## Search over biaxial strain in the (0001) plane for a target volume per atom of Ta2Fe4O9 (P-3c1)

This search looks for the biaxial strain in the (0001) plane at which Ta2Fe4O9 (P-3c1) reaches a volume per atom of 12.020 Å³, within 0.020 Å³. I ran the calculations with MACE-MPA-0 in MACE. In this setup, runs are possible only at -1.5, -0.75, 0, +0.75 and +1.5 %.

Starting point: −1.5 %, result 11.655 Å³. The last value was too low. Because stretching a crystal usually gives it more volume, I chose 0 % for the next run, and it gave 11.838 Å³.

The linear estimate from the two latest runs is +1.49 %. Taking the nearest setting, +1.5 %, I obtained 12.013 Å³. The result lies within the tolerance of the target, so no further runs are needed.

Below I list the complete set of runs described so far, ordered as they were made.

| strain (%) | volume per atom (Å³) |
|---|---|
| −1.5 | 11.655 |
| 0 | 11.838 |
| 1.5 | 12.013 |